## Selecting one of the crystals of two elements by its longitudinal speed of sound

Out of 17 crystals of two elements, I want one whose longitudinal speed of sound comes to 2.82 km/s within 0.30 km/s. The calculations use LDA in Quantum ESPRESSO 7.5, and I do them for one candidate at a time. The table below gives the known mean atomic mass of each candidate.

| candidate | mean atomic mass (u) |
|---|---|
| HfH2 (I4/mmm) | 60.2 |
| TaC (rock salt) | 96.5 |
| HgTe (wurtzite) | 164.1 |
| AuBr (rock salt) | 138.4 |
| RuP2 (Pnnm) | 54.3 |
| AlN (zinc blende) | 20.5 |
| LiMg (CsCl type) | 15.6 |
| ZrN (rock salt) | 52.6 |
| ZrB2 (P6/mmm) | 37.6 |
| NbN (I4_1md) | 53.5 |
| ScPd3 (Cu3Au type) | 91.1 |
| TiN (zinc blende) | 30.9 |
| AgBr (rock salt) | 93.9 |
| InN (zinc blende) | 64.4 |
| VH2 (fluorite) | 17.7 |
| BeH2 (rutile) | 3.7 |
| Mg2Ge (antifluorite) | 40.4 |

Earlier results for crystals of two elements show that those with a higher mean atomic mass mostly have a lower longitudinal speed of sound. This relation guides the choice among the candidates. The first calculation, for ZrN, gives a longitudinal speed of sound of 8.22 km/s. That is too high, so the next candidate should have a higher mean atomic mass. I chose AuBr, whose mean atomic mass is 138.4 u. It gives 2.81 km/s. The result meets the target value 2.82 km/s, so this is the crystal I was looking for.